# Matching a desired degree of spin polarisation near the Fermi level within crystals of space group P4/mmm

Among 9 crystals of space group P4/mmm, the one with a degree of spin polarisation near the Fermi level of 56 %, within 1 %, was sought. The degree of spin polarisation near the Fermi level was calculated for one candidate at a time with PBE+rVV10L in VASP 6.6.1.

Values of the volume per atom, obtained in earlier calculations, are available for all candidates and are listed below.

| candidate | volume per atom (Å³) |
|---|---|
| FeNi | 11.15 |
| FePt | 13.84 |
| Mn2FePt | 12.83 |
| Co6NiPt | 11.43 |
| Mn2FeCo | 11.23 |
| Fe6NiPt | 12.24 |
| HfMoSe4 | 21.81 |
| Mn2FeNi | 11.66 |
| Ca2FeCuO4 | 12.05 |

Earlier results for crystals of space group P4/mmm show that those with a larger volume per atom mostly have a lower degree of spin polarisation near the Fermi level. This relation was used to guide the choice of candidates.

The search was begun with HfMoSe4, for which 25 % was obtained.

As the value fell short of the target, Mn2FePt, whose volume per atom is smaller at 12.83 Å³, was calculated next and gave 51 %.

A crystal with a smaller volume per atom was needed after this low value, and Ca2FeCuO4, at 12.05 Å³, was calculated, giving 56 %.

This crystal was therefore identified as the one sought, after three runs.